I looked for one of 11 crystals that contain arsenic with a mean nearest-neighbour distance of 2.28 Å within 0.01 Å, calculating the candidates one by one with GFN1-xTB in tblite. For guidance, the table below gives the known mean atomic mass of each candidate.

\begin{tabular}{lrr}
\hline
candidate & structure & mean atomic mass (u) \\
\hline
Al2Ga2As3P & Pm & 56.1 \\
Al4InAs4N & R3m & 53.6 \\
B2AsN & Cmm2 & 27.6 \\
Al3GaSbAs3 & Cm & 62.1 \\
In8SbAs2P5 & R3m & 84.1 \\
GaInAs2 & P3m1 & 83.6 \\
Ga4SbAs3 & P-43m & 78.2 \\
AlGa2BAs4 & P3m1 & 59.6 \\
AlGa3SbAs3 & Cm & 72.8 \\
In2AsP & Pmn2\_1 & 83.9 \\
Ga3AlAs4 & Pmm2 & 67.0 \\
\hline
\end{tabular}

Within crystals that contain arsenic, earlier results point to a larger mean nearest-neighbour distance for those with a higher mean atomic mass in most cases, so I used that as a guide.

AlGa3SbAs3 was calculated first and gave a mean nearest-neighbour distance of 2.48 Å. That is too high, so the next candidate had a lower mean atomic mass: AlGa2BAs4, at 59.6 u. It gave 2.31 Å. A linear estimate based on the last two runs points to a mean atomic mass of about 57.3 u, so I took Al2Ga2As3P, whose mean atomic mass of 56.1 u is the nearest remaining. It gave 2.41 Å. So Al2Ga2As3P broke the rule of thumb by moving away from the target, and the mean atomic mass isn't all that matters. The search carries on from here. Being above the target, this pointed towards a lower mean atomic mass, so I took Al4InAs4N next, with a mean atomic mass of 53.6 u, and got 2.29 Å. So this is the crystal in question, and the search ended after four runs.